### Finding the biaxial strain in the (10-10) plane that gives In4CoAu (R-3m) a specified in-plane stress

For In4CoAu (R-3m), the biaxial strain in the (10-10) plane is sought at which the in-plane stress equals 1.237 GPa within a tolerance of 0.200 GPa. The calculations are done with PBE in VASP 6.6.1. Calculations can be carried out only at the following settings: -2.4, -1.2, +1.2 and +2.4 %.

Starting at +2.4 %, the calculation gives 2.359 GPa.

It is known that more stretching needs more tensile stress. As the value so far is too high, the next setting lies on the side this indicates, and the run at -1.2 % gives -1.312 GPa.

A linear estimate from the last two results places the target at about +1.3 %. The closest setting available, +1.2 %, gives 1.242 GPa.

This lies within the tolerance of the target value, and no further runs are needed.